The in-plane stress of RbCaInP2 (P-4m2) as a function of biaxial strain in the (001) plane

The aim here is to find the biaxial strain in the (001) plane that gives RbCaInP2 (P-4m2) an in-plane stress of -0.94 GPa, within 0.10 GPa. I ran the calculations with MACE-MPA-0 in MACE. Runs can be done at -2.4, -1.2, +1.2 and +2.4 % and at no other setting.

I started at +2.4 %, which gave 0.88 GPa. The current value is too high. More stretching needs more tensile stress, so I chose -1.2 % as the next setting. It gave -0.57 GPa.

A linear estimate from the last two runs points to about -2.1 %. I used -2.4 %, the closest available setting, and it gave -1.27 GPa. No setting met the tolerance. The target of -0.94 GPa lies between the results for -2.4 % and -1.2 %, which are neighbouring settings, but neither result is close enough. The closer of the two is -2.4 %, at -1.27 GPa. A straight line between the two results reaches the target at about -1.8 %.